For Si3N4 (Fd-3m), the density depends on the biaxial strain in the (001) plane. The aim is to find the setting that gives 4.071 g/cm³ within a tolerance of 0.008 g/cm³, and PBEsol calculations in the unnamed code are used for this. It is assumed that runs are possible at -1.5, -0.75, 0, +0.75 and +1.5 % and at no other settings.

A first run is made at 0 %, and a value of 4.013 g/cm³ is obtained. The next setting is fixed by the observation that stretching a crystal usually lowers its density. As the present value is too low, the run is made at −0.75 %. It gives 4.052 g/cm³.

As the previous step was correct in direction but short of the target, the next run is made at −1.5 %, giving 4.092 g/cm³. The search is ended without success. Although 4.071 g/cm³ is bracketed by the results for −1.5 % and −0.75 %, both lie outside the tolerance. The best available setting is −0.75 %, with 4.052 g/cm³, while interpolation suggests that the target would be reached at about −1.11 %.